**Picking a crystal by its density from crystals that contain sulfur**

Using SevenNet-0 in SevenNet, I calculate the density of 11 crystals that contain sulfur one by one until one comes to 5.8 g/cm³, within 0.1 g/cm³. Below is the mean atomic mass of all candidates, known before the search.

```
candidate     structure  mean atomic mass (u)
Zn5CdS6            P31m                  52.6
Sr2ZrTiS6         P-3m1                  50.7
HfPbSO2          P4/mmm                  89.9
Ti2FeS4            C2/m                  40.0
Nb2SiS             Imm2                  61.5
MgMnS2              R3m                  35.8
AlGa3Cd2S8           C2                  51.2
LiNbS2             P3m1                  41.0
Sn2TeS             R-3m                  99.3
MgAg2GeSe2S2       Fmm2                  66.8
ZnHgS2             P3m1                  82.5
```

Among crystals that contain sulfur, earlier results show that a higher mean atomic mass mostly comes with a higher density. So I use the mean atomic mass to decide which candidate to try. Starting with MgMnS2, I find 2.6 g/cm³. I need a higher value, so I go to a crystal with a higher mean atomic mass. For ZnHgS2, with 82.5 u, I get 5.8 g/cm³. It matches the target of 5.8 g/cm³ within the tolerance, so this is the crystal I was looking for.